Using B3PW91 in PySCF 2.15.1, we look for the strain along [1-100] under uniaxial stress at which the minimum direct gap of SnSe2 (CdI2 type) equals 1.741 eV to within 0.008 eV. We did not relax the structures again, since they had already been relaxed with PBE+D3(BJ). Keep in mind that calculations are available only at 0, +0.5, +1 and +1.5 %, so the answer has to be one of these settings.

At 0 %, the first calculation yields 1.845 eV. Result of the first run, at an extreme setting: too high. Settings on one side are therefore excluded, and +0.5 % is run next. It gives 1.793 eV. A straight line through the last two runs reaches the target at about +1.00 %. The nearest available setting is +1 %, which gives 1.736 eV. The result lies within the tolerance, and we are done.